This search looks for a crystal with a cohesive energy of 3.498 eV/atom, within 0.060 eV/atom, among 11 crystals of three elements. The cohesive energy is calculated with Hartree-Fock in VASP, one candidate at a time. Before these calculations, the structures had been relaxed with HSE06. The table below gives the known mean atomic mass of each candidate.

| candidate | mean atomic mass (u) |
|---|---|
| BeCN2 (I-42d) | 12.3 |
| SrCaO2 (P4/mmm) | 39.9 |
| AlAgO2 (R-3m) | 41.7 |
| AgBS2 (I-42d) | 45.7 |
| AsNO (I2_12_12_1) | 35.0 |
| HgCN2 (R-3m) | 60.2 |
| PNO (I2_12_12_1) | 20.3 |
| MgCdS2 (P-4m2) | 50.2 |
| B2AsP (Cm) | 31.9 |
| ZnCN2 (R-3m) | 26.4 |
| MgZnS2 (P3m1) | 38.5 |

The choice of candidates is guided by earlier results for crystals of three elements. In these, the cohesive energy is mostly lower when the mean atomic mass is higher. The first candidate is AsNO. Its cohesive energy comes out as 1.322 eV/atom. This result is too low. The next candidate therefore has a lower mean atomic mass. It is BeCN2, with a mean atomic mass of 12.3 u. Its result is 3.508 eV/atom. The sought crystal has been found. No further candidates are checked.